This entry determines the strain along [001] under uniaxial stress at which the density of LaIr2Si2 (P4/nmm) reaches 11.162 g/cm³, within 0.006 g/cm³, using PBEsol calculations in VASP. Calculations are available only at the following settings: -1, 0, +1 and +2 %.

A first calculation at +2 % returns 11.045 g/cm³. It is known that stretching a crystal usually lowers its density. With the current value too low, the next run uses 0 % and yields 11.124 g/cm³. The last two runs, joined by a straight line, point to roughly -1.0 %. -1 % is the closest setting available and yields 11.163 g/cm³. Here the result is close enough to 11.162 g/cm³ to fall within the tolerance, which ends the search.